Sought here is the biaxial strain in the (001) plane at which Fe2SiO4 (spinel) attains an in-plane stress of 2.2 GPa, within 0.7 GPa, as calculated with PET-OMat-S in UPET 0.3.1. Only the following settings are available for the runs: -3, -1.5, +1.5 and +3 %.

A first run at +3 % results in 4.4 GPa.

Because more stretching needs more tensile stress, a value that is too high calls for a move toward +1.5 %. The run there gives 2.0 GPa.

This lies within the tolerance, and the search ends here.

An interpolation between the runs places exactly 2.2 GPa at about +1.62 %.